**Setting the maximum zone-centre phonon frequency without LO shift of GaBAs2 (R3m) by adjustment of the biaxial strain in the (10-10) plane**

We seek the biaxial strain in the (10-10) plane at which GaBAs2 (R3m) attains a maximum zone-centre phonon frequency without LO shift of 611.2 cm⁻¹, within 2.0 cm⁻¹, using PBEsol calculations in GPAW 26.7.0. Calculations are, however, available only at -1, 0, +1 and +2 %, so the answer must be drawn from these settings alone.

At +1 %, the calculation yields 626.1 cm⁻¹. As the value is above the target and the direction is not yet known, a second point is taken at 0 %, giving 639.8 cm⁻¹.

A linear estimate from the last two points places the target near +2.1 %, so the next run is at +2 %, the closest setting available. It gives 611.4 cm⁻¹. With the target met to within the tolerance, nothing further is required.